At what pressure does the lattice parameter c of Y3TaO7 (Cmcm) come to 7.3674 Å, give or take 0.0080 Å? This search answers the question with PBEsol calculations run in VASP 6.6.1. Runs are available at 0, 4, 8 and 16 GPa and at no other settings.

A first calculation at 0 GPa returns 7.4372 Å. The value obtained so far is too high. Since pressure usually shortens the lattice parameters, the next run uses 8 GPa, which gives 7.3528 Å. We next run at 4 GPa, which lies between 0 GPa and 8 GPa, since the target falls between their results. The outcome is 7.3933 Å. No setting reaches the target of 7.3674 Å. It lies between the results for the neighbouring settings 4 GPa and 8 GPa, but neither is within the tolerance. The closest is 8 GPa, with 7.3528 Å. A straight line between the two results would reach the target at about 6.6 GPa.